## Screening crystals of space group Imm2 for a given value of transverse speed of sound

Among 9 crystals of space group Imm2, the aim is to find a crystal with a transverse speed of sound of 2.36 km/s, within 0.10 km/s. The calculations use PET-OMAD-S in UPET 0.3.1 and treat one candidate at a time.

The table below collects the volume per atom of the candidates, as found in earlier calculations.

| candidate | volume per atom (Å³) |
|---|---|
| Al3PN2 | 13.078 |
| In3Sb2P | 31.177 |
| GaIn4N5 | 14.631 |
| CsRbGeI5Br | 38.365 |
| Si7Ge3 | 20.713 |
| Si3Ge4Sn2C | 21.159 |
| Ti2MoCN2 | 9.654 |
| ZrHfNbN3 | 11.229 |
| Zr8TeSe3N8 | 15.307 |

Since earlier results for crystals of space group Imm2 show that those with a larger volume per atom mostly have a lower transverse speed of sound, the volume per atom of each candidate offered a guide to where its transverse speed of sound would lie.

1. The first result is that of GaIn4N5: 2.89 km/s.
2. This is too high, so a crystal with a larger volume per atom is next: Si7Ge3, whose volume per atom is 20.713 Å³. It gives 3.77 km/s.
3. Against the rule of thumb, Si7Ge3 took the result further from the target. The volume per atom is therefore not all that matters, and the search proceeds. With the value too high, a candidate with a larger volume per atom follows. In3Sb2P, whose volume per atom is 31.177 Å³, gives 1.96 km/s.
4. This is too low, so a crystal with a smaller volume per atom is next: Si3Ge4Sn2C, whose volume per atom is 21.159 Å³. It gives 2.33 km/s.

This matches the target of 2.36 km/s, so the search stops with this crystal.